Selection of a crystal by mean nearest-neighbour distance from crystals that contain titanium

The question is which of 12 crystals that contain titanium has a mean nearest-neighbour distance of 2.14 Å, within 0.02 Å. The mean nearest-neighbour distance is calculated with SCAN in VASP 6.6.1, one candidate at a time.

The candidates are listed below together with their known mean atomic masses.

| candidate | mean atomic mass (u) |
|---|---|
| Ti3Au (Pm-3n) | 85.1 |
| MgTiO3 (P4mm) | 24.0 |
| TiN (R3m) | 30.9 |
| ZrTiO4 (I-4m2) | 33.8 |
| PbTiO3 (cubic perovskite) | 60.6 |
| TiTaSi2 (Pmmm) | 71.2 |
| TiAl5Ir (P4/mmm) | 53.6 |
| CaTiO3 (P4mm) | 27.2 |
| BaTiO3 (Amm2) | 46.6 |
| Ti2Al2Cu2PtRh (P-4m2) | 71.8 |
| LaTiO3 (cubic perovskite) | 47.0 |
| TiWCN (Cm) | 64.4 |

Earlier results for crystals that contain titanium show that those with a higher mean atomic mass mostly have a larger mean nearest-neighbour distance, and this trend guided the choice.

The initial candidate, CaTiO3, has a calculated mean nearest-neighbour distance of 1.99 Å.

Too low a value calls for a higher mean atomic mass, so ZrTiO4, with 33.8 u, follows and gives 1.98 Å.

The value for ZrTiO4 departs from the expected trend, and the mean atomic mass is therefore not all that counts. As the value is below the target, BaTiO3 is chosen next for its higher mean atomic mass of 46.6 u, and it gives 2.07 Å.

Drawing a straight line through the last two points suggests a mean atomic mass of roughly 56.6 u, and TiAl5Ir, at 53.6 u, is the closest candidate left. Its value is 2.58 Å.

According to a linear estimate, the target corresponds to a mean atomic mass of about 47.6 u. The candidate closest to this among those left is LaTiO3 (47.0 u), with a result of 2.13 Å.

Its result meets the target of 2.14 Å within the tolerance, which identifies it as the crystal sought.